# Dependence of the density of InCu2Au (F-43m) on the pressure and choice of a working point

The aim of this experiment is to find the pressure at which InCu2Au (F-43m) has a density of 12.736 g/cm³, with a tolerance of 0.070 g/cm³. The runs use SevenNet-l3i5 in SevenNet 0.13.0. Calculations are available only at the following settings: 0, 4, 8, 12 and 16 GPa.

The first run, at 0 GPa, gives 11.316 g/cm³. The value so far is too low. Since pressure raises the density, the next run moves to 4 GPa, which gives 11.712 g/cm³. The last two runs, joined by a straight line, point to roughly 14.3 GPa. The closest setting that can be used is 16 GPa, and it yields 12.696 g/cm³. This is within tolerance: 16 GPa gives 12.696 g/cm³, close enough to 12.736 g/cm³. That concludes the search after three runs.